The question is at which biaxial strain in the (001) plane the strain normal to the plane of Ba2TiSnO6 (P4/mmm) reaches 0.559 %, within 0.100 %. We answer it with PBE calculations in VASP. The runs can only be carried out at the following settings: -1.5, -0.75, +0.75 and +1.5 %.

The first run, at −1.5 %, gives 1.106 %. Known from physics: a crystal that is stretched in a plane usually gets thinner across it. With the current value too high, the search moves to −0.75 % and obtains 0.541 %. That is close enough to the target, and no further run is needed.